### Finding the biaxial strain in the (010) plane that gives TiWO5 (Pmn2_1) a chosen strain normal to the plane

Here the strain normal to the plane of TiWO5 (Pmn2_1) should come out at -0.14 %, within 0.04 %. The unknown is the biaxial strain in the (010) plane. We search for it with PET-OMat-S runs in UPET 0.3.1. Runs are only possible at -1, -0.5, +0.5 and +1 %.

We start at +1 %. The result is -0.27 %. The current value is too low. It is known that a crystal that is stretched in a plane usually gets thinner across it. This points towards -0.5 %, which gives 0.25 %. A linear estimate from the last two points puts the target near +0.62 %. We run at +0.5 %, the closest setting on offer, and get -0.16 %. That lies within the tolerance. The search is complete after three runs.